Searching crystals of space group P-4m2 that contain tin for a target band gap

Which of 9 crystals of space group P-4m2 that contain tin has a band gap of 0.497 eV, within 0.060 eV? The band gap is calculated with SCAN in VASP, one candidate at a time.

For each candidate, the mean nearest-neighbour distance is already available from earlier work. The table lists them.

```
candidate	mean nearest-neighbour distance (Å)
Si7Sn	2.388
Y2Pt2GeSn	2.798
SnC3	1.803
GeSnPb2	2.801
Sc2Au2GeSn	2.720
Si2GeSn	2.475
HfSnO4	2.024
SiGe2Sn	2.485
SiSnC2	1.983
```

For crystals of space group P-4m2 that contain tin, earlier results suggest that mean nearest-neighbour distance and band gap move in opposite directions: a larger mean nearest-neighbour distance usually means a smaller band gap. This is how the candidates are chosen. The first candidate is GeSnPb2, with a band gap of 0.000 eV. That is below the target, so the next candidate has a smaller mean nearest-neighbour distance: SiGe2Sn, at 2.485 Å. It gives 0.204 eV. A straight line through the last two results puts the target at a mean nearest-neighbour distance of about 2.031 Å. Of the crystals left, HfSnO4 comes nearest, at 2.024 Å, and gives 2.578 eV. From the last two results, a straight line meets the target at a mean nearest-neighbour distance of roughly 2.428 Å. Among those left, Si7Sn is nearest with 2.388 Å, and its result is 0.485 eV. That matches the target 0.497 eV within the tolerance, and the search ends after four runs.